Which of 8 crystals that contain palladium has a volume per atom of 16.556 Å³, within 0.100 Å³? The volume per atom is determined for one candidate at a time with the unnamed plane-wave code using r2SCAN. Listed below is the known mean atomic mass of each candidate crystal.

| candidate | structure | mean atomic mass (u) |
|---|---|---|
| CuPd | CsCl type | 85.0 |
| PdRu3Si3Ge | Pm | 70.8 |
| Au3Pd | Cu3Au type | 174.3 |
| V3Pd2 | I4/mmm | 73.1 |
| Ni3Pd2Ir3Si8 | Cm | 74.4 |
| CuPd3Sn2Bi2 | Pmm2 | 129.8 |
| Pd4SiGe3 | P2_1/m | 84.0 |
| Pd3P | Pnma | 87.6 |

The choice of candidates was guided by earlier results for crystals that contain palladium, in which a higher mean atomic mass is mostly accompanied by a larger volume per atom.

The search starts with Ni3Pd2Ir3Si8, for which the calculation gives 13.550 Å³.

As the result falls short of the target, the search turns to a crystal with a higher mean atomic mass, namely CuPd3Sn2Bi2 (129.8 u), and obtains 21.288 Å³.

A straight line through the last two points indicates a mean atomic mass of about 95.9 u, and Pd3P, whose mean atomic mass of 87.6 u is the nearest among the rest, returns 14.648 Å³.

After three runs, the search ends without a match. Both the accumulated results and the selection rule point to a mean atomic mass between 87.6 u and 129.8 u for the sought crystal, but no remaining candidate lies in this range, and the nearest result, 14.648 Å³, belongs to Pd3P.